Which pressure gives Pd (fcc) the wanted Fermi velocity

Search over the pressure for Pd (fcc), target Fermi velocity 2.995 ×10⁵ m/s, tolerance 0.007 ×10⁵ m/s. Method rSCAN, program Quantum ESPRESSO 7.5. Before these calculations, each structure was relaxed with PBEsol. Settings that can be run are limited to 0, 2, 4, 6 and 8 GPa.

The first calculation, at 6 GPa, yields 3.091 ×10⁵ m/s. Above target. To find the direction, a second run at 2 GPa: 3.025 ×10⁵ m/s.

Straight-line estimate: 0.2 GPa. Next run at the nearest available setting, 0 GPa. Result 2.991 ×10⁵ m/s. That meets the target 2.995 ×10⁵ m/s within tolerance. Search stopped after three runs.